## Adjustment of biaxial strain in the (100) plane to reach a set effective electron mass for BaCl2 (Pnma)

For BaCl2 (Pnma), the biaxial strain in the (100) plane giving an effective electron mass of 0.88 mₑ, to within 0.01 mₑ, was sought through a series of calculations with PBEsol in CP2K 2026.2. The runs were restricted to the following settings: -2.25, -1.5, -0.75 and 0 %.

At 0 %, the starting point, the result was 0.97 mₑ. The value from the first run was too high, and that run had already used a setting at the limit of the range. This left settings on one side only. The run with −0.75 % gave 0.88 mₑ. This met the tolerance, and the search stopped after two runs.